The task was to identify which of 11 films with (110) faces that contain phosphorus has an ionisation energy of 6.0 eV within 0.1 eV. The ionisation energy was computed successively for individual candidates with PBE0@PBE in GPAW. The crystal structures had previously been relaxed with PBE.

For each candidate, the band gap is already available from earlier calculations and is given in the table below.

```
candidate      crystal structure                     film  band gap (eV)
GaP(110)             zinc blende                    5.8 Å            1.8
AlB2P3(110)               Cmc2_1                   15.5 Å            2.3
B7As2P5(110)                   –  11 Å, As at the surface            1.8
InP(110)             zinc blende                    6.3 Å            1.9
Al3PN2(110)               Cmc2_1                   10.1 Å            3.8
BP(110)                        –   11 Å, P at the surface            1.7
LiZnP(110)          half-Heusler                    6.1 Å            2.2
AgPS3(110)                  C2/m                   22.6 Å            3.3
Ga5Sb3P2(110)                  –   11 Å, P at the surface            1.3
LiPS3(110)                  C2/m                   16.9 Å            3.8
AlP(110)             zinc blende                    7.8 Å            2.8
```

Earlier results for films with (110) faces that contain phosphorus show that those with a larger band gap mostly have a higher ionisation energy. This trend was used to guide the choice among the candidates. The first candidate, AlP(110), gives an ionisation energy of 6.6 eV. Since the result is too high, InP(110), whose band gap is smaller at 1.9 eV, was calculated next, giving 6.0 eV. As this value matches the target within the tolerance, the search ends with this crystal, after two runs in total.